The aim is an in-plane stress of -0.623 GPa for AsTe (rock salt), within 0.070 GPa. The biaxial strain in the (111) plane required is searched for with LDA in CP2K. No settings other than -1, -0.5, +0.5 and +1 % were considered in the runs.

The search is started at +1 %, which gives 0.679 GPa. The result is too high, and more stretching needs more tensile stress. The next setting is therefore +0.5 %, for which 0.305 GPa is obtained.

The change was in the right direction but too small. A run further on, at -1 %, gives -0.638 GPa. This is within the tolerance, and the search is ended. For exactly -0.623 GPa, interpolation between the runs suggests a setting of about -0.976 %.